Search over biaxial strain in the (001) plane for a chosen volume per atom of Zr2CuSb3 (P-4m2)

The question was at which biaxial strain in the (001) plane the volume per atom of Zr2CuSb3 (P-4m2) would be 22.530 Å³, with a tolerance of 0.030 Å³. It was answered by runs with SevenNet-l3i5 in SevenNet. At no setting other than -1, 0, +1 and +2 % was a run possible.

Starting at 0 %, the calculation returned 22.324 Å³. The result up to this point was too low. Because stretching a crystal usually gives it more volume, the setting was changed to +2 %. This gave 22.619 Å³. A straight line through the last two runs reached the target at about +1.4 %. The nearest available setting, +1 %, gave 22.517 Å³. The target of 22.530 Å³ was thereby met within the tolerance, and the search ended after three runs.